Finding the biaxial strain in the (0001) plane at which Mg3ZnO4 (R3m) reaches a target density

For Mg3ZnO4 (R3m), a density of 4.20 g/cm³ is wanted, within 0.01 g/cm³. The biaxial strain in the (0001) plane that gives it is found from PBE calculations in VASP. The runs are limited to -1, 0, +1 and +2 %.

The starting point is 0 %. There, 4.27 g/cm³ is found. The present value is too high. The side to search is set by a known relation: stretching a crystal usually lowers its density. Accordingly +2 % is used. It yields 4.14 g/cm³. From a linear estimate, the target is expected near +1.1 %. So +1 % is used, as the closest setting. The result is 4.20 g/cm³. The target of 4.20 g/cm³ is therefore reached within the tolerance. The search stops here.

The following table shows all runs described so far. Earlier runs are placed first.

| strain (%) | density (g/cm³) |
|---|---|
| 0 | 4.27 |
| 2 | 4.14 |
| 1 | 4.20 |